### Searching among crystals of space group P6_3/mmc that contain oxygen for a crystal with a set formation energy

Which of 9 crystals of space group P6_3/mmc that contain oxygen has a formation energy of -2.2142 eV/atom, within 0.0800 eV/atom? I calculate the formation energy with SevenNet-0 in SevenNet 0.13.0, one candidate at a time.

The table below lists the mean atomic mass of each candidate, which is already known.

\begin{tabular}{lr}
\hline
candidate & mean atomic mass (u) \\
\hline
LiTaO2 & 55.0 \\
TlCuO2 & 75.0 \\
LiAlO2 & 16.5 \\
Pb3BPO3 & 88.9 \\
Zn2Ga2O5 & 38.9 \\
KSmO2 & 55.4 \\
GaBiO3 & 65.3 \\
TlAuO2 & 108.3 \\
MgO & 20.2 \\
\hline
\end{tabular}

The choice follows what earlier results show for crystals of space group P6_3/mmc that contain oxygen, namely that the formation energy tends to rise with the mean atomic mass. The first candidate is TlAuO2, with a formation energy of -0.4801 eV/atom. Above the target. A crystal with a lower mean atomic mass comes next, Zn2Ga2O5 with 38.9 u, giving -1.6625 eV/atom. That is too high, so I take a crystal with a lower mean atomic mass next: MgO, whose mean atomic mass is 20.2 u. It gives -2.6741 eV/atom. After three runs, I stopped the search at this point. The results so far and the rule guiding the search place the wanted crystal at a mean atomic mass between 20.2 u and 38.9 u, yet none of the candidates I have not tried falls in that interval. The closest result was that of MgO, at -2.6741 eV/atom.